Picking out one of the crystals of space group P6_3/mmc by its elastic constant C12

The question is which of 12 crystals of space group P6_3/mmc has an elastic constant C12 of 98 GPa, within 4 GPa. The elastic constant C12 is calculated for one candidate at a time with r2SCAN in the unnamed plane-wave code.

For each candidate, the mean nearest-neighbour distance is known from previous calculations and is shown below.

| candidate | mean nearest-neighbour distance (Å) |
|---|---|
| Rb3Cr2Cl9 | 2.5724 |
| MnAl2Si | 2.4564 |
| Rb3W2Cl9 | 2.6415 |
| Sn | 2.8394 |
| TaPbS2 | 2.5931 |
| Zr2AlC | 2.4863 |
| Hf3AlC2 | 2.3804 |
| Ga2CS | 2.2789 |
| Ag | 2.8891 |
| Ti2InGe | 2.6218 |
| Na2S | 2.8241 |
| Rb3Mo2Cl9 | 2.6478 |

For crystals of space group P6_3/mmc, earlier results show that the elastic constant C12 is mostly lower where the mean nearest-neighbour distance is larger, so the search follows that trend.

The first candidate is TaPbS2, and its elastic constant C12 comes out at 56 GPa. As the result lies below the target, the search continues with Hf3AlC2, where the mean nearest-neighbour distance is smaller at 2.3804 Å, and obtains 79 GPa. The value falls short, so the next choice is Ga2CS, whose mean nearest-neighbour distance of 2.2789 Å is smaller. Its result is 111 GPa. Unfortunately this one ends without a hit. Every result so far, read together with the rule that steered the search, points to a mean nearest-neighbour distance between 2.2789 Å and 2.3804 Å, and none of the candidates we haven't tried yet lies in that range. For the record, Ga2CS came closest to 98 GPa with 111 GPa.